Problem: find the strain along [111] under uniaxial stress for which the calculated volume per atom of ZnN2O6 (Pa-3) lies within 0.010 Å³ of 11.572 Å³. Method: PET-MAD-S 1.6+D3(BJ), in UPET. Only the following settings are available for runs: -1.5, 0, +1.5 and +3 %.

We begin at 0 % and obtain 11.437 Å³. Here stretching a crystal usually gives it more volume. With the value so far too low, that places the next run at +1.5 %, and the result there is 11.505 Å³. A straight line through the last two runs reaches the target at about +3.0 %. The nearest available setting is +3 %, which gives 11.578 Å³. This result is close enough to the target of 11.572 Å³, and we stop here after three runs.